**Searching among crystals with the rock-salt structure for a crystal with a set lattice parameter a**

The task is to find, among 9 crystals with the rock-salt structure, one with a lattice parameter a of 5.06 Å to within 0.05 Å. I run r2SCAN+D3(BJ) in VASP 6.6.1 for one candidate after another. The mean atomic mass of all candidates is known beforehand. It is given in the following table.

| candidate | mean atomic mass (u) |
|---|---|
| CuSe | 71 |
| CuTe | 96 |
| LiC | 9 |
| KF | 29 |
| LiCl | 21 |
| AgBr | 94 |
| BaO | 77 |
| MgO | 20 |
| CuS | 48 |

I choose the next candidate using a trend seen earlier for crystals with the rock-salt structure: where the mean atomic mass is higher, the lattice parameter a is mostly larger as well. The search begins with BaO. Its lattice parameter a is 5.52 Å. That is too high, so I take a crystal with a lower mean atomic mass next: CuS, whose mean atomic mass is 48 u. It gives 4.82 Å. Since this falls short, the next candidate should have a higher mean atomic mass. I choose CuSe, at 71 u, and get 5.07 Å. The result lies within the tolerance, so this crystal is the one sought.